The search covers 10 crystals of space group I-4m2 and looks for a volume per atom of 13.16 Å³ within 0.80 Å³. Each candidate is calculated in turn with PBE in VASP.

Each candidate is listed with its known mean atomic mass:

| candidate | mean atomic mass (u) |
|---|---|
| ZnCd2Te3 | 112 |
| Si2C | 23 |
| MgZn2TeSe2 | 73 |
| Nb8H | 83 |
| Cd3Hg2Te5 | 138 |
| Ga3As2N | 62 |
| AgPtTe2 | 140 |
| Si3Se2 | 48 |
| In3SbAs2 | 103 |
| Al3BN2 | 20 |

In earlier results on crystals of space group I-4m2, mean atomic masses and volumes per atom mostly rise together, a higher mean atomic mass going with a larger volume per atom. The search relies on this. The first candidate is MgZn2TeSe2, with a volume per atom of 26.65 Å³. The result lies above the target, so the search moves to a lower mean atomic mass. Al3BN2, at 20 u, gives 11.85 Å³. The linear estimate from the last two results is a mean atomic mass of about 25 u. The closest candidate left is Si2C, at 23 u, which gives 13.69 Å³. This is the crystal being looked for. The search ends after three runs.